# Finding the biaxial strain in the (100) plane at which Sc2Ge2O7 (C2/m) reaches a target minimum direct gap

Using mTASK in VASP 6.6.1, we look for the biaxial strain in the (100) plane that brings the minimum direct gap of Sc2Ge2O7 (C2/m) to 6.16 eV, within 0.03 eV. The crystal structures were relaxed beforehand with r2SCAN, and these calculations start from those structures. What we have to work with is a fixed set of settings, namely -3, -1.5, 0, +1.5 and +3 %.

We start at 0 %, which gives 6.35 eV. We're too high, and we need a second point to see the trend, so we run at +3 %. The result is 5.89 eV. Drawing a straight line through the last two points puts the target near +1.2 %, so we go to +1.5 %, the closest available setting, and get 6.15 eV. This lands close enough to 6.16 eV, so we are done after three runs.